**The maximum zone-centre phonon frequency without LO shift of Si2GeSn (P-4m2) as a function of biaxial strain in the (001) plane: work so far**

For Si2GeSn (P-4m2), the task is to tune the biaxial strain in the (001) plane until the maximum zone-centre phonon frequency without LO shift is 374.9 cm⁻¹, within 1.0 cm⁻¹. Each setting is calculated with PET-OMat-S in UPET. The calculations can be done at -2.4, -1.2, 0, +1.2 and +2.4 % and at no other settings.

Our first calculation was done at -1.2 %. It gives 369.4 cm⁻¹. The value is below the target. With only one point we cannot yet see the direction, so the next run was at 0 %, giving 363.4 cm⁻¹. Drawing a straight line through the last two results puts the target at roughly -2.3 %. The next run was therefore at -2.4 %, the nearest available setting, and gives 374.8 cm⁻¹. The value is within the tolerance, and we stopped the search at this point, after three runs in total.